Target: a minimum direct gap of 5.82 eV ± 0.01 eV for TiSiO4 (P2). The setting varied is strain along [010] under uniaxial stress, and each run is an HSE06 calculation in VASP 6.6.1. All structures were relaxed with PBEsol in an earlier step, and were not relaxed again for these calculations. The available settings are limited to -1.6, -0.8, 0, +0.8 and +1.6 %.

A first calculation at 0 % returns 5.78 eV. Being too low, the first result leaves the direction open. A second run at +1.6 % returns 5.73 eV.

Drawing a straight line through the last two results puts the target near -1.28 %. At -1.6 %, the nearest setting available, the value is 5.82 eV. This meets the target within the tolerance, and the search finished after three runs.